Our goal is a mean nearest-neighbour distance of 2.3650 Å for Si11Sn (P3m1), within 0.0010 Å, and the setting we can change is the biaxial strain in the (0001) plane. We find it by running PBEsol calculations in VASP. To answer this, we work with a short list of settings: -2.25, -1.5, -0.75 and 0 %. No other settings can be used for the runs.

Our first calculation is at -1.5 %, and the result is 2.3553 Å. Let us use what we know from physics. The current value is too low, and stretching a crystal usually moves its atoms apart. That points us toward 0 %, and the calculation gives 2.3754 Å. A straight line through the last two runs reaches the target at about -0.78 %. The nearest setting available is -0.75 %, and it gives 2.3653 Å. Because this is within the tolerance, the search is finished after three runs.